We seek the biaxial strain in its plane at which GaSe (single layer) has an ionisation energy of 5.82 eV, to within 0.01 eV, and determine it with PBEsol calculations in VASP 6.6.1. Only a discrete set of settings can be examined here, namely 0, +0.75, +1.5 and +2.25 %.

The search starts at 0 %, where the calculation gives 5.85 eV. The first run used a setting at one end of the available range, and its value came out too high. Only the settings on one side of it therefore remain, and the next is +1.5 %, which gives 5.78 eV.

A straight line through the last two points meets the target at about +0.64 %. The nearest available setting, +0.75 %, yields 5.81 eV. This is close enough to the target, and no further run is needed.